The aim is to identify which of 8 crystals of space group P-3m1 has a minimum direct gap of 2.147 eV within 0.100 eV. Candidates are calculated one after another with evGW0@r2SCAN in VASP 6.6.1. The crystal structures used here had been relaxed beforehand with r2SCAN. Before the search, the mean atomic mass of each candidate is already available, as shown in the following table.

```
candidate  mean atomic mass (u)
Hf2GeN4                   69.38
Ca2MgSe3                  56.90
Ca2MgS3                   33.44
Ca2MgTe3                  81.21
Hf2CN4                    60.72
LaScAl2O6                 33.38
NaIrS2                    69.83
LiIrS2                    65.82
```

For crystals of space group P-3m1, it is known from earlier results that a higher mean atomic mass is mostly accompanied by a smaller minimum direct gap. This trend is used to select the next candidate.

For Hf2GeN4, the first candidate, the calculated minimum direct gap is 1.416 eV. This result is below the target, so a crystal with a lower mean atomic mass is taken next: LiIrS2, whose mean atomic mass is 65.82 u. It gives 2.197 eV. This crystal is therefore accepted as the one looked for, and the search is concluded.